At which biaxial strain in the (11-20) plane does the mean nearest-neighbour distance of AlGa2As2P (P3m1) come to 2.3936 Å, within 0.0020 Å? We answer this with PBEsol calculations in the unnamed plane-wave code. The workflow supports runs at -1.5, -0.75, 0, +0.75 and +1.5 % and at no other settings.

At 0 %, the first run gives 2.4057 Å. The value so far is too high. Since stretching a crystal usually moves its atoms apart, the next setting to try is -1.5 %, which gave 2.3823 Å. Following a straight line through the last two runs, the target falls at about -0.78 %. So the next run is at -0.75 %, the nearest available setting, giving 2.3937 Å. That falls within the tolerance, which finishes the search after three runs.